We look for a longitudinal speed of sound of 4.831 km/s, within 0.060 km/s, among 11 crystals of space group Fm-3m, calculating one candidate at a time with PET-MAD-S 1.6 in UPET 0.3.1. We start from the mean nearest-neighbour distance values of the candidates, which come from earlier calculations:

```
candidate   mean nearest-neighbour distance (Å)
TaW3                                     2.7706
Ba2MgWS6                                 2.6007
Cs2CdPbCl6                               2.8899
Cs2NaLaCl6                               2.9602
Rb2KScH6                                 2.2860
Rb2PtCl6                                 2.6049
InPt7                                    2.8125
K6CdCl8                                  2.9068
Ta3W                                     2.8288
InPd7                                    2.7922
Au7Sn                                    2.9639
```

Earlier results show a rule for crystals of space group Fm-3m: if the mean nearest-neighbour distance is larger, the longitudinal speed of sound is mostly lower. The choice follows this rule. We start with Cs2NaLaCl6. Its longitudinal speed of sound comes out as 3.220 km/s. Since the value is too low, the next candidate has a smaller mean nearest-neighbour distance: Ba2MgWS6 with 2.6007 Å, giving 4.795 km/s. This crystal meets the target within the tolerance, and the search ends after two runs.